# Selection by net spin moment per atom among crystals that contain neodymium

The task is to find which of 8 crystals that contain neodymium has a net spin moment per atom of 1.18 μB, within 0.03 μB. The net spin moment per atom is calculated for one candidate at a time with PBEsol in VASP 6.6.1.

The table below lists the density of states near the Fermi level of the candidates, taken from previous calculations.

```json
[
  {"candidate": "NdAlAu (P6_3/mmc)", "DOS within 0.2 eV of the Fermi level (states/eV per atom)": 2.345},
  {"candidate": "NdNi3C (Pm-3m)", "DOS within 0.2 eV of the Fermi level (states/eV per atom)": 1.875},
  {"candidate": "Nd2HgGeO6 (P4/mmm)", "DOS within 0.2 eV of the Fermi level (states/eV per atom)": 1.239},
  {"candidate": "LaNdB4C4 (P4/m)", "DOS within 0.2 eV of the Fermi level (states/eV per atom)": 0.696},
  {"candidate": "Nd2TeO2 (I4/mmm)", "DOS within 0.2 eV of the Fermi level (states/eV per atom)": 2.656},
  {"candidate": "NdPd2Si2 (I4/mmm)", "DOS within 0.2 eV of the Fermi level (states/eV per atom)": 1.419},
  {"candidate": "Nd2PdO4 (I4/mmm)", "DOS within 0.2 eV of the Fermi level (states/eV per atom)": 1.673},
  {"candidate": "Nd2CrFeO6 (P4/mmm)", "DOS within 0.2 eV of the Fermi level (states/eV per atom)": 1.718}
]
```

The choice is guided by a trend seen in earlier results for crystals that contain neodymium: where the density of states near the Fermi level is higher, the net spin moment per atom is mostly larger as well. First, Nd2HgGeO6 was calculated, giving 0.67 μB. The result falls short of the target. The next candidate is therefore NdAlAu, whose density of states near the Fermi level is higher at 2.345 states/eV per atom. Its result was 1.13 μB. The straight line through the two latest results met the target at a density of states near the Fermi level of about 2.465 states/eV per atom, and Nd2TeO2, at 2.656 states/eV per atom, was the nearest candidate left. It gave 1.20 μB. The result matches the target of 1.18 μB, so this is the crystal that was looked for. The search took three runs.